This section searches 13 crystals of four elements for a band gap of 7.4 eV ± 0.3 eV. Calculations use GLLB-SC in GPAW 26.7.0, one candidate at a time. The calculations use structures previously relaxed with PBE. Known values of mean atomic mass for all candidates:

| candidate | mean atomic mass (u) |
|---|---|
| Cd4Te2SeS (Pm) | 102 |
| Al3As2PO12 (C2) | 25 |
| Cs2CdSnI6 (P4/m) | 126 |
| Sr2MgB2O6 (C2/m) | 29 |
| Sc3AlIn2N6 (C2/m) | 40 |
| ZnSnPb6Te8 (P2/m) | 153 |
| Al3Ga3AsP5 (P1) | 43 |
| MgZn2Hg3S6 (P3m1) | 79 |
| Ba2ZrHfO6 (Fm-3m) | 64 |
| ZnCd2PbSe4 (P3m1) | 102 |
| Zr2HfTiO8 (Cm) | 45 |
| Zn2SiSnN4 (Pc) | 42 |
| HfSnPb2S6 (Pmm2) | 90 |

In earlier results for crystals of four elements, mean atomic mass and band gap mostly move in opposite directions: a higher mean atomic mass means a smaller band gap. This informs which candidate is tried. MgZn2Hg3S6 is calculated first. Result: 1.2 eV. Since the value is below the target, Al3As2PO12 is chosen for its lower mean atomic mass (25 u). Result: 7.3 eV. The crystal sought has been found, after two runs.